Finding the biaxial strain in the (11-20) plane that gives AlGaIn2O6 (P-6m2) a chosen mean nearest-neighbour distance

This section determines the biaxial strain in the (11-20) plane that brings the mean nearest-neighbour distance of AlGaIn2O6 (P-6m2) to 1.95 Å within 0.01 Å. The calculations use SevenNet-l3i5+D3(BJ) in SevenNet 0.13.0. The setting must come from the list -1.5, 0, +1.5 and +3 %, as these are the only values at which a run is possible.

At +3 %, the starting point, the calculation yields 1.99 Å. The value so far is too high. Since stretching a crystal usually moves its atoms apart, the next run moves to 0 %, which gives 1.97 Å. The last step goes the right way but not far enough, so we move on to -1.5 %. It gives 1.95 Å. Here the result reaches the target of 1.95 Å within the tolerance, and the search ends.